The biaxial strain in the (001) plane that gives Cu12Sn3Sb (Pmm2) a chosen mean nearest-neighbour distance

The task is to find the biaxial strain in the (001) plane that brings the mean nearest-neighbour distance of Cu12Sn3Sb (Pmm2) to 2.617 Å, within 0.001 Å. Each run uses PET-OMat-S in UPET. Only the settings -1.5, -0.75, 0, +0.75 and +1.5 % are available for this search.

A first run at 0 % returns 2.624 Å. So far the result is too high, and stretching a crystal usually moves its atoms apart. The next run therefore uses −0.75 % and yields 2.621 Å. A linear estimate from the last two runs puts the target near −1.75 %. The run at −1.5 %, the closest setting available, gives 2.617 Å. This lies within the tolerance, so the search stops here.

The runs above are summarized in the next table, in the order in which they took place.

| strain (%) | mean nearest-neighbour distance (Å) |
|---|---|
| 0 | 2.624 |
| −0.75 | 2.621 |
| −1.5 | 2.617 |